For 11 crystals that contain zinc, PBEsol+D3(BJ) calculations in SIESTA determine the effective hole mass one crystal at a time until one matches 0.139 mₑ within 0.020 mₑ. Before these calculations, we relax all crystal structures with PBEsol. Each candidate already has a band gap from earlier calculations. The table collects these values.

| candidate | band gap (eV) |
|---|---|
| Zn3Cd4HgTe8 (C2) | 0.731 |
| Zn4HgS5 (R3m) | 1.050 |
| ZnSiN2 (R-3m) | 2.423 |
| MgZn6O7 (R3m) | 0.989 |
| Mg4ZnSnO6 (P2/m) | 0.999 |
| MgZnCd3Te5 (R3m) | 0.995 |
| Mg2Zn3O5 (Cm) | 1.629 |
| ZnSiCS (R3m) | 0.814 |
| ZnS (P6_3mc) | 2.424 |
| MgZn5O6 (R3) | 1.231 |
| ZnCd3Se4 (Cm) | 0.770 |

In earlier results, crystals that contain zinc whose band gap is larger mostly show an effective hole mass that is larger. The choice of candidates relies on this.

The search begins with Zn4HgS5, which gives 0.468 mₑ. To bring the value down, the next candidate is Zn3Cd4HgTe8, with a smaller band gap of 0.731 eV. It gives 0.144 mₑ. This crystal meets the target, and the search ends.